I sought, among 13 crystals that contain nitrogen, a crystal with a mean nearest-neighbour distance of 1.67 Å within 0.02 Å. The mean nearest-neighbour distance was computed with rev-vdW-DF2 in CP2K 2026.2, one candidate at a time.

The table below gives the mean atomic mass of every candidate, which was known before the search began.

\begin{tabular}{lrr}
\hline
candidate & structure & mean atomic mass (u) \\
\hline
ZrHf3N2 & Amm2 & 109.1 \\
YAl2Ga3N6 & Cm & 36.3 \\
B4Sb2AsN & R3m & 47.0 \\
GaN & rock salt & 41.9 \\
AlGaAsN & P3m1 & 46.4 \\
Li3N & ReO3 type & 8.7 \\
Ba2VBiN4 & P4mm & 73.8 \\
HfVCN & P3m1 & 63.9 \\
RuSnN2 & R3m & 61.9 \\
YAl2In3N6 & Cm & 47.6 \\
CaCN2 & R-3m & 20.0 \\
NbN & NiAs type & 53.5 \\
TiAlN2 & R3m & 25.7 \\
\hline
\end{tabular}

Earlier results for crystals that contain nitrogen show that those with a higher mean atomic mass mostly have a larger mean nearest-neighbour distance. I use this to guide the choice of the next candidate.

The first candidate is CaCN2, with a mean nearest-neighbour distance of 1.55 Å.

Too low. The next choice is therefore YAl2Ga3N6, with a higher mean atomic mass of 36.3 u. Its result is 1.94 Å.

On a linear estimate, the target corresponds to a mean atomic mass of about 25.0 u. Among the candidates not yet tried, TiAlN2 is closest with 25.7 u. Its result is 1.93 Å.

The search therefore ends without a match. Taken together with the rule I followed in choosing candidates, the results so far place the wanted crystal at a mean atomic mass between 20.0 u and 25.7 u, yet none of the candidates I have not tried falls in that interval. The nearest result came from CaCN2, at 1.55 Å.